A search over crystals that contain indium for a chosen value of minimum direct gap

To find a minimum direct gap of 1.365 eV, within 0.050 eV, among 9 crystals that contain indium, we calculate the minimum direct gap of single candidates in turn, with LDA in Quantum ESPRESSO. The atomic positions and cell shapes come from an earlier relaxation with PBE+D3(BJ). The table below lists the mean atomic mass of each candidate, which is already known.

```json
[
  {"candidate": "InB5N6 (P-62m)", "mean atomic mass (u)": 21.1},
  {"candidate": "GaInS2 (P3m1)", "mean atomic mass (u)": 62.2},
  {"candidate": "Ga3InTeSe3 (P3m1)", "mean atomic mass (u)": 86.1},
  {"candidate": "Ga6In2TeSe7 (P3m1)", "mean atomic mass (u)": 83.0},
  {"candidate": "In4Te2SeS (Pm)", "mean atomic mass (u)": 103.2},
  {"candidate": "LiInPI (R3m)", "mean atomic mass (u)": 69.9},
  {"candidate": "In2SeS (P-3m1)", "mean atomic mass (u)": 85.2},
  {"candidate": "In2SeS (R3m)", "mean atomic mass (u)": 85.2},
  {"candidate": "GaInSeS (R3m)", "mean atomic mass (u)": 73.9}
]
```

For crystals that contain indium, earlier results suggest that mean atomic mass and minimum direct gap mostly move in opposite directions. A candidate with a higher mean atomic mass is therefore likely to have a smaller minimum direct gap, and we choose accordingly. Our first candidate, Ga3InTeSe3, has a minimum direct gap of 0.197 eV. We fall short of the target, so the next candidate is GaInS2, with a lower mean atomic mass of 62.2 u. Its result is 0.713 eV. Since we are below the target, we choose a crystal with a lower mean atomic mass. InB5N6, at 21.1 u, gives 3.168 eV. The search stops here without finding the crystal. The rule we followed, together with what we have computed, points to a mean atomic mass between 21.1 u and 62.2 u, but no candidate left to try has a value there. Of the crystals examined, GaInS2 came nearest, with 0.713 eV.